Screening crystals that contain niobium for a target elastic constant C33

The search covers 9 crystals that contain niobium and looks for an elastic constant C33 of 217.52 GPa within 10.00 GPa. Each candidate is calculated in turn with PET-OMAD-S in UPET. The following formation energies come from earlier calculations on the candidates.

| candidate | structure | formation energy (eV/atom) |
|---|---|---|
| TiTaNbN3 | P3m1 | −1.4316 |
| Ta4NbVN6 | P-6 | −1.2652 |
| Nb3WMo3 | R3m | 0.3315 |
| TaNbMo2 | P4/mmm | −0.1399 |
| Ti3Nb2N5 | R-3m | −1.6517 |
| Ti2NbAl5 | P4/mmm | −0.3608 |
| HfTi2NbN4 | P-6m2 | −1.7411 |
| Nb3VC2N2 | R3m | −0.8700 |
| Ta2Nb2CN | P3m1 | −0.7839 |

For crystals that contain niobium, the elastic constant C33 is mostly lower where the formation energy is higher, according to earlier results. The next candidate is chosen on this basis.

The search starts with TiTaNbN3, whose elastic constant C33 comes out as 393.33 GPa.

The result lies above the target, so the search moves to a higher formation energy. Ti2NbAl5, at −0.3608 eV/atom, gives 183.13 GPa.

The linear estimate from the last two results is a formation energy of about −0.5360 eV/atom. The closest candidate left is Ta2Nb2CN, at −0.7839 eV/atom, which gives 382.95 GPa.

After three runs, the search stops with no crystal found. The results and the guiding rule place the required formation energy between −0.7839 eV/atom and −0.3608 eV/atom. None of the remaining candidates lies there, and the nearest value obtained is 183.13 GPa, for Ti2NbAl5.